Which number of layers gives SnSeS (P3m1) a minimum direct gap of 0.9 eV, allowing 0.1 eV? The answer comes from calculations with r2SCAN+D3(BJ), run in GPAW. Runs can only be done at 1, 2, 3 and 5 layers. Nothing in between is available.

A first run at 1 layer gives a value of 1.8 eV.

With the first run at an extreme setting giving too high a value, there was only one way to go, and 2 layers was run next, giving 1.5 eV.

The target is still ahead in the same direction. At 5 layers, the result is 0.9 eV.

This meets the tolerance, which ends the search after three runs.

Below, the runs discussed above are listed in the sequence in which they were performed.

| layers | minimum direct gap (eV) |
|---|---|
| 1 | 1.8 |
| 2 | 1.5 |
| 5 | 0.9 |